This protocol describes a search through 10 crystals that contain germanium for a minimum direct gap of 1.687 eV, within 0.100 eV. The candidates are calculated one by one with the unnamed code at the r2SCANh level. We took the crystal structures from an earlier relaxation with PBEsol. The table below lists the mean atomic mass of each candidate, which is already known.

| candidate | mean atomic mass (u) |
|---|---|
| ZrHfGe2O6 (Pmm2) | 51 |
| GeO2 (Pbcn) | 35 |
| ScInSiGeO7 (P1) | 34 |
| GeSn2N4 (P2_1/m) | 52 |
| ScGeSbSe4 (I-4m2) | 79 |
| GeO2 (rutile) | 35 |
| GeO2 (I-42d) | 35 |
| HfSiGe2O8 (Pm) | 40 |
| ZrSiGe2O6 (Pmm2) | 36 |
| GeO2 (P4_2/mnm) | 35 |

Earlier results for crystals that contain germanium show that those with a higher mean atomic mass mostly have a smaller minimum direct gap. This guides the choice of the next candidate. We start with GeO2 (rutile) and obtain a minimum direct gap of 3.288 eV. The value exceeds the target. A candidate with a higher mean atomic mass is GeSn2N4 (52 u), and its result is 1.694 eV. The search is complete: this is the crystal we were after, found after two runs.